**Screening crystals of space group Cmmm for a specified maximum zone-centre phonon frequency without LO shift**

Among 8 crystals of space group Cmmm, we seek a maximum zone-centre phonon frequency without LO shift of 686.5 cm⁻¹, allowing a deviation of 20.0 cm⁻¹. Calculations with PET-OMAD-S in UPET proceed one candidate at a time.

For each candidate, the volume per atom is already known from previous calculations. The table collects these values.

| candidate | volume per atom (Å³) |
|---|---|
| TaW3Si8 | 13.62 |
| BiVO4 | 12.68 |
| WMoO6 | 14.99 |
| Sc7BN8 | 10.57 |
| TaNbMo2 | 16.33 |
| NbIrW2O8 | 11.16 |
| Hf3NbN4 | 11.17 |
| CaZrPd2Pb | 20.61 |

The choice of the next candidate follows a trend seen in earlier results for crystals of space group Cmmm: a larger volume per atom mostly comes with a lower maximum zone-centre phonon frequency without LO shift.

We take TaW3Si8 first and obtain a maximum zone-centre phonon frequency without LO shift of 405.0 cm⁻¹.

Too low a value calls for a smaller volume per atom. With 10.57 Å³, Sc7BN8 fits, and its calculation yields 694.3 cm⁻¹.

The result meets the target of 686.5 cm⁻¹, so this crystal is the one sought.